# A crystal of specified band gap from crystals that contain rubidium

Target: a band gap of 6.44 eV within 0.20 eV, among 10 crystals that contain rubidium. Each candidate is calculated in turn with vdW-DF-cx in SIESTA. The crystal structures were relaxed beforehand with PBE.

The table gives the mean atomic mass, already known, for every candidate.

\begin{tabular}{lrr}
\hline
candidate & structure & mean atomic mass (u) \\
\hline
RbMgF3 & cubic perovskite & 33.35 \\
CsRbICl & R3m & 95.18 \\
CsRbSn2Br6 & P4/mmm & 93.52 \\
Rb3NaMg4F12 & Im-3m & 30.23 \\
CsRbGe2Br6 & P4/mmm & 84.31 \\
RbKLa2Te4 & C2/m & 114.10 \\
RbAlO2 & Fd-3m & 36.11 \\
RbNaMg2F6 & P4/mmm & 27.11 \\
RbNa3Mg4F12 & Im-3m & 23.98 \\
CsRbPb2Br6 & P4/mmm & 111.22 \\
\hline
\end{tabular}

The choice is guided by earlier results for crystals that contain rubidium: where the mean atomic mass is higher, the band gap is mostly smaller.

For RbAlO2, the first candidate, the band gap is 3.41 eV. Since the value is too low, the search moves to a lower mean atomic mass: RbNaMg2F6 (27.11 u), giving 6.55 eV. This crystal meets the target 6.44 eV within the tolerance and ends the search after two runs.